Matching a desired density within a set of crystals that contain palladium

Which of 8 crystals that contain palladium reaches a density of 11.65 g/cm³, within 0.20 g/cm³? To answer this, I computed the density of one candidate at a time with AM05 in SIESTA 5.4.2. For all candidates the mean atomic mass is available beforehand. I list it in the following table.

| candidate | structure | mean atomic mass (u) |
|---|---|---|
| Ag2PdPbO4 | I-4m2 | 74.17 |
| AuPd | R-3m | 151.69 |
| InAuPd2 | P-3m1 | 131.16 |
| PdGe | Pnma | 89.53 |
| PdBiSb | P-1 | 145.72 |
| CaPd2 | cubic Laves | 84.31 |
| AlPd | Pnma | 66.70 |
| InPd5 | P-62m | 107.82 |

I chose candidates using a trend seen in earlier results for crystals that contain palladium: those with a higher mean atomic mass mostly also have a higher density.

My first calculation was for InAuPd2, giving 12.99 g/cm³.

The value exceeds the target. I therefore chose a candidate with a lower mean atomic mass, namely InPd5 (107.82 u), and obtained 11.71 g/cm³.

At 11.71 g/cm³, the 11.65 g/cm³ target is met by InPd5. In all, the search required two runs.